## Determination of the pressure yielding a specified mean nearest-neighbour distance for HfTi2NbN4 (Pmm2)

Calculations with PBE in VASP were used to find the pressure at which HfTi2NbN4 (Pmm2) attains a mean nearest-neighbour distance of 2.1342 Å, within 0.0007 Å. Results can be obtained at 0, 1.5, 3, 4.5 and 6 GPa, and at no other settings.

A first run was made at 1.5 GPa and gave 2.1447 Å. Because pressure usually brings the atoms closer together, a value that is too high indicates on which side the next setting should lie. Accordingly, 4.5 GPa was tried, with a result of 2.1374 Å.

A straight line through the last two runs reaches the target at about 5.8 GPa. The nearest available setting, 6 GPa, gave 2.1339 Å. The target of 2.1342 Å was thus met within the tolerance, and no further runs were made.